At which strain along [0001] under uniaxial stress does the volume per atom of NaN3 (R-3m) reach 14.248 Å³, within 0.005 Å³? I answer this with r2SCAN calculations in VASP. I can give results for 0, +1, +2 and +3 % only, since these are the settings at which runs are possible.

The first run, at 0 %, gives 14.188 Å³.

So far the result is too low, and stretching a crystal usually gives it more volume. I therefore tried +2 % next and got 14.251 Å³.

It meets the target of 14.248 Å³ within the tolerance, so I made no further runs.

Between the runs, interpolation gives about +1.90 % for exactly 14.248 Å³.